# Pressure required for a given density of Sc2CdSnO6 (P-6m2)

This section determines, by r2SCAN calculations in the unnamed code, the pressure that brings the density of Sc2CdSnO6 (P-6m2) to 5.582 g/cm³ within 0.020 g/cm³. Only the settings 0, 3, 6 and 9 GPa can be computed.

Run 1: at 0 GPa, result 5.252 g/cm³. The current result is too low, and pressure raises the density. The search therefore moves to 3 GPa. Result: 5.371 g/cm³. A straight line through the two most recent runs puts the target at roughly 8.3 GPa. The next run uses 9 GPa, the closest possible setting, and yields 5.573 g/cm³. With this result the target of 5.582 g/cm³ is reached within the tolerance, and the search stops.